## Finding the strain along [0001] under uniaxial stress for a set minimum direct gap in Ga3InN4 (P3m1)

Here, PBE+D4 calculations in VASP locate the strain along [0001] under uniaxial stress that gives Ga3InN4 (P3m1) a minimum direct gap of 0.677 eV to within 0.010 eV. Only the settings -3, -2, -1 and 0 % are available for this search.

Starting at -2 %, the calculation gives 0.823 eV. Too high so far. Since one run cannot show the direction, the search tries -3 % next, which gives 0.883 eV. By a linear estimate from the last two runs, the target lies at about +0.4 %. At the nearest setting, 0 %, the result is 0.682 eV. This result is close enough to 0.677 eV, and the search ends after three runs.